Adjusting thickness of a film with (10-10) faces to reach a specified density of states near the Fermi level in Ta2C (CdI2 type)

The aim is to find the thickness of a film with (10-10) faces at which Ta2C (CdI2 type) has a density of states near the Fermi level of 0.642 states/eV per atom, within 0.020 states/eV per atom. Each run is a PBEsol calculation in VASP. Calculations are limited to 5.4, 8, 10.7 and 13.4 Å.

Run 1, at 10.7 Å: 0.687 states/eV per atom. Too high. To find the direction, a second run follows at 13.4 Å, giving 0.638 states/eV per atom. At 13.4 Å, the result is 0.638 states/eV per atom, which meets the target of 0.642 states/eV per atom. This took two runs.